We searched among 11 crystals of space group P2/m for one with a maximum zone-centre phonon frequency without LO shift of 306.34 cm⁻¹, within 20.00 cm⁻¹, calculating the maximum zone-centre phonon frequency without LO shift of one candidate at a time with PBE in VASP. Earlier calculations had given the mean nearest-neighbour distance for every candidate. These values are collected in the following table.

| candidate | mean nearest-neighbour distance (Å) |
|---|---|
| AlCu2Pt | 2.61 |
| Ta2VMn | 2.63 |
| TaW3 | 2.77 |
| InCu2BiO4 | 1.95 |
| AlInCu2O4 | 1.91 |
| YSc2InN4 | 2.30 |
| Ti4Si3Ge | 2.62 |
| ZrW2Mo | 2.77 |
| LaScF6 | 2.21 |
| ScGaCu2O4 | 1.91 |
| LaLuF6 | 2.27 |

For crystals of space group P2/m, earlier results indicated that a larger mean nearest-neighbour distance mostly went with a lower maximum zone-centre phonon frequency without LO shift. We used this to choose among the candidates.

The search started with YSc2InN4. Its maximum zone-centre phonon frequency without LO shift was 594.69 cm⁻¹.

Being too high, the result led to the choice of TaW3, a crystal with a larger mean nearest-neighbour distance of 2.77 Å, which yielded 203.52 cm⁻¹.

A straight line through the last two results put the target at a mean nearest-neighbour distance of about 2.65 Å. Of the remaining candidates, Ta2VMn came nearest, at 2.63 Å, and gave 259.55 cm⁻¹.

From the last two results, a linear estimate gave a mean nearest-neighbour distance of about 2.51 Å. Of those not yet calculated, AlCu2Pt was nearest at 2.61 Å. It gave 309.68 cm⁻¹.

This crystal fell within the tolerance, so the search was complete after four runs.